Search over biaxial strain in the (010) plane for a target density in LuGa3O6 (Cm)

To find the biaxial strain in the (010) plane at which the density of LuGa3O6 (Cm) comes to 6.64 g/cm³ within 0.02 g/cm³, we ran PBE calculations in VASP 6.6.1. The possible settings were -1.2, 0, +1.2 and +2.4 %, and runs were restricted to these.

The first run, at +2.4 %, gave 6.37 g/cm³. Because stretching a crystal usually lowers its density and the last result was too low, the next setting followed directly: 0 %. Its run gave 6.59 g/cm³. The change was in the right direction and not large enough, so the next run went further, to -1.2 %, giving 6.71 g/cm³. Results for -1.2 % and 0 %, two neighbouring settings, enclosed the target of 6.64 g/cm³. Both lay outside the tolerance, so the search stopped without a match. Of the two, 0 % was closer with 6.59 g/cm³, and a linear estimate put the target at about -0.5 %.

The following table lists the runs in the order in which they were done.

```
strain (%)  density (g/cm³)
2.4                    6.37
0                      6.59
-1.2                   6.71
```